To identify a crystal with a maximum atomic spin moment of 2.5 μB (tolerance 0.1 μB) among 9 crystals that contain nickel, WC calculations were run in SIESTA for one candidate at a time. These calculations were performed on structures previously relaxed with PBEsol. Earlier calculations had given the density of states near the Fermi level of every candidate. These values are collected in the following table.

```
candidate	structure	DOS within 0.2 eV of the Fermi level (states/eV per atom)
Fe2CoNi5	Pmmm	0.629
FeCo2Ni	I-4m2	0.828
Fe2CoNi	P4/mmm	1.156
Fe2Ni5Pt	Cmmm	0.729
CoNi2	CdI2 type	1.161
CoNi2Pt	Cmmm	1.360
FeNi2	CdI2 type	0.845
LuNi5	P6/mmm	1.003
MnNi2Sn	Heusler	0.628
```

Among crystals that contain nickel, earlier results showed that the maximum atomic spin moment was mostly smaller where the density of states near the Fermi level was higher, and candidates were chosen accordingly. A first calculation for MnNi2Sn yielded a maximum atomic spin moment of 3.6 μB. The value was above the target. A crystal with a higher density of states near the Fermi level, LuNi5 at 1.003 states/eV per atom, was calculated next and yielded 0.3 μB. A straight line through the last two results placed the target at a density of states near the Fermi level of about 0.753 states/eV per atom. Of the remaining candidates, Fe2Ni5Pt came closest (0.729 states/eV per atom) and gave 2.9 μB. A linear estimate from the two most recent results put the target near a density of states near the Fermi level of 0.771 states/eV per atom. The closest remaining candidate was FeCo2Ni, with 0.828 states/eV per atom, which yielded 2.6 μB. This crystal met the requirement, and the search ended after four runs.